# A search among crystals of space group Imm2 for a specified shear modulus

Among 13 crystals of space group Imm2, a crystal with a shear modulus of 34 GPa, within 3 GPa, is sought. The candidates are calculated individually with PBEsol in the unnamed code. The formation energy of each candidate is known from earlier calculations and is listed below.

| candidate | formation energy (eV/atom) |
|---|---|
| Zn3TeSeS | -0.59 |
| Ga5As2P3 | -0.37 |
| Ag2GeTeS2 | -0.16 |
| Al5As2P3 | -0.52 |
| Ga3Sb2P | -0.18 |
| SiGeSn2O8 | -1.91 |
| SiGeSnPbO8 | -1.66 |
| Ga2InSb3 | -0.10 |
| Ga5SbAs4 | -0.26 |
| AlGa2AsP2 | -0.42 |
| Zn3SeS2 | -0.77 |
| AlGa4Bi5 | 0.07 |
| Zn4CdTe4Se | -0.44 |

In earlier results for crystals of space group Imm2, the formation energy and the shear modulus mostly move in opposite directions, so that a higher formation energy tends to accompany a lower shear modulus. This informs the choice of candidate.

For the first candidate, Ga5SbAs4, the shear modulus comes out as 40 GPa.

The result is too high, so a crystal with a higher formation energy is taken next: Ag2GeTeS2, with a formation energy of -0.16 eV/atom. It gives 16 GPa.

The result is too low, so a crystal with a lower formation energy is taken next: Ga3Sb2P, with a formation energy of -0.18 eV/atom. It gives 37 GPa.

The search concludes with Ga3Sb2P, which gives 37 GPa. In all, three runs were made.